The volume per atom of Ta6CN2 (C2/m) depends on the biaxial strain in the (001) plane. Which biaxial strain in the (001) plane gives 13.302 Å³, within 0.030 Å³? r2SCAN calculations in VASP are used to find out. Runs are available only at -2.4, -1.2, 0, +1.2 and +2.4 %.

Run 1 at −2.4 % gives 13.237 Å³.

So far the value is too low. The search moves to 0 % because stretching a crystal usually gives it more volume. Result: 13.542 Å³.

Since the target falls between the runs at −2.4 % and 0 %, −1.2 % is tried next. It gives 13.395 Å³.

Settings −2.4 % and −1.2 % bracket the target of 13.302 Å³. Both miss the tolerance. −2.4 % comes closest, with 13.237 Å³. The target would be reached at about −1.9 % on a straight line between them.